### Searching films with (111) faces that contain titanium for a given density of states near the Fermi level

This part of the data set asks which of 12 films with (111) faces that contain titanium has a density of states near the Fermi level of 2.02 states/eV per atom, within 0.04 states/eV per atom. The density of states near the Fermi level is calculated for one candidate at a time with PBE in GPAW 26.7.0. For each candidate, the mean nearest-neighbour distance is already known from previous calculations. These values are listed below.

| candidate | crystal structure | film | mean nearest-neighbour distance (Å) |
|---|---|---|---|
| Ti2Ta(111) | – | 14 Å, Ta at the surface | 2.888 |
| TiCo2Si3(111) | – | 12 Å, Ti at the surface | 2.318 |
| Ti4Ni3W2(111) | – | 10 Å, W at the surface | 2.455 |
| Ti4Ta2Ni3(111) | – | 10 Å, Ta at the surface | 2.511 |
| TiTa4(111) | – | 10 Å, Ti at the surface | 2.713 |
| Ti2Nb9(111) | – | 10 Å, Ti at the surface | 2.716 |
| TiBe3B2(111) | – | 11 Å, Ti at the surface | 2.012 |
| Ti2Nb(111) | – | 14 Å, Nb at the surface | 2.876 |
| TiAl2(111) | fluorite | 17.8 Å | 2.662 |
| Ti(111) | fcc | 9.5 Å | 2.769 |
| Ti2Co3Si4(111) | – | 9 Å, Ti at the surface | 2.311 |
| Ti4Ni3Mo2(111) | – | 10 Å, Mo at the surface | 2.454 |

The choice of candidates is guided by earlier results for films with (111) faces that contain titanium. In these, a larger mean nearest-neighbour distance has mostly come with a higher density of states near the Fermi level. Ti4Ni3Mo2(111) is calculated first, with a result of 1.46 states/eV per atom. Too low, so the next choice is Ti(111), whose mean nearest-neighbour distance is larger (2.769 Å). The result is 2.01 states/eV per atom. The search stops here, since this crystal is the one that was looked for.